Which share of Te replaced by Se gives MoTe2 (single layer) a mean nearest-neighbour distance of 2.56 Å within 0.01 Å? Runs with PET-OMat-S in UPET answer this. The available settings are limited to 0, 16.7, 50, 83.3 and 100 %.

At 100 %: 2.54 Å. 83.3 % is tried next, as the first run, made at the outermost setting, came out too low and left settings on one side only. Result: 2.56 Å. Done: 83.3 %, 2.56 Å, after two runs.